Calculations with PBEsol in VASP 6.6.1 were used to locate the biaxial strain in the (100) plane at which the mean nearest-neighbour distance of Al3InO6 (Cm) came to 1.813 Å, within 0.001 Å. Only the settings -2.25, -1.5, -0.75 and 0 % were available for the calculations.

The starting point was 0 %, with a result of 1.824 Å. The next step followed from the fact that stretching a crystal usually moves its atoms apart. Given that the value so far was too high, -0.75 % was evaluated and produced 1.818 Å. A linear estimate from the last two runs placed the target near -1.38 %. The run at -1.5 %, the closest available setting, yielded 1.813 Å. This value fell within the tolerance, so the search was concluded after three runs.